Using PBE in GPAW, the minimum direct gap of 9 crystals that contain titanium is calculated one at a time until one comes to 0.7 eV, within 0.1 eV. The table below lists the mean nearest-neighbour distance for each candidate, taken from earlier calculations.

| candidate | structure | mean nearest-neighbour distance (Å) |
|---|---|---|
| Ti2SnPbO6 | R-3 | 2.01 |
| Sr3ZrTi2O9 | P4/mmm | 2.14 |
| HfTiO4 | Pnc2 | 1.93 |
| TiGe3O8 | Cmmm | 1.90 |
| PbTiO3 | I4/mcm | 2.13 |
| TiGeO4 | Pnc2 | 1.89 |
| TiSi2O6 | C2 | 1.66 |
| TiZnBi2 | P3m1 | 2.79 |
| HfTi2GeO8 | Cm | 1.94 |

Among crystals that contain titanium, a larger mean nearest-neighbour distance has mostly gone with a smaller minimum direct gap in earlier results. That helped decide which candidate to try.

Starting with TiGeO4, the result was 2.6 eV.

That is too high, so the next candidate has a larger mean nearest-neighbour distance: PbTiO3, with 2.13 Å. It gave 1.6 eV.

Since the result is above the target, I moved to a larger mean nearest-neighbour distance and took Sr3ZrTi2O9 (2.14 Å), which gave 2.1 eV.

Here the rule of thumb failed: Sr3ZrTi2O9 moved the result away from the target. Other things besides the mean nearest-neighbour distance play a part, and the search went on. Since the result is above the target, I moved to a larger mean nearest-neighbour distance and took TiZnBi2 (2.79 Å), which gave 0.7 eV.

Since that is close enough to 0.7 eV, this crystal is the one the search was meant to find, and the search ends after four runs.